**Searching crystals that contain antimony for a wanted maximum zone-centre phonon frequency without LO shift**

Goal: a maximum zone-centre phonon frequency without LO shift of 96.7 cm⁻¹, within 20.0 cm⁻¹, among 11 crystals that contain antimony. The maximum zone-centre phonon frequency without LO shift comes from MACE-MPA-0 calculations in MACE 0.3.16, one candidate at a time. Below, the candidates are listed with their volume per atom, taken from earlier calculations.

```
candidate	volume per atom (Å³)
AlInSbP (P-4m2)	27.7
Na2NbSbO6 (P4/mmm)	12.6
Ga5Sb4As (Imm2)	28.6
Al2GaBSb4 (Pmm2)	26.8
MgAgSb (half-Heusler)	23.8
AlIn2BSbAs3 (Cm)	25.4
TiAlIn2SbAs3 (Cm)	28.2
KSb2 (cubic Laves)	32.3
Au6SbAsO8 (P23)	15.5
YSb5O12 (R-3m)	14.2
Al3Sb3AsP5 (Pmm2)	25.0
```

Earlier results for crystals that contain antimony show that those with a larger volume per atom mostly have a lower maximum zone-centre phonon frequency without LO shift. This guides the choice of the next candidate.

1. Starting with TiAlIn2SbAs3, the maximum zone-centre phonon frequency without LO shift is 302.4 cm⁻¹.
2. Since the value is too high, a larger volume per atom is needed. KSb2 has 32.3 Å³ and gives 109.5 cm⁻¹.

That matches the target of 96.7 cm⁻¹, and the search stops after two runs.